## PbS (rock salt): matching a target lattice parameter a by varying the share of Pb replaced by Sr

We searched for the share of Pb replaced by Sr that gave PbS (rock salt) a lattice parameter a of 6.049 Å, within 0.004 Å. The calculations used r2SCAN in VASP 6.6.1. We could run the calculations at 0, 25, 50, 75 and 100 % and at no other settings.

At 50 %, the first run gave 6.008 Å. That was too low. One run did not show which way to go, so we tried 0 %. It gave 5.974 Å. The result moved away from the target. A run at 100 %, on the other side, gave 6.047 Å. That met the tolerance. The search was over after three runs.

The table shows each run in turn, from the first to the last.

```
share replaced (%)  a (Å)
50                  6.008
0                   5.974
100                 6.047
```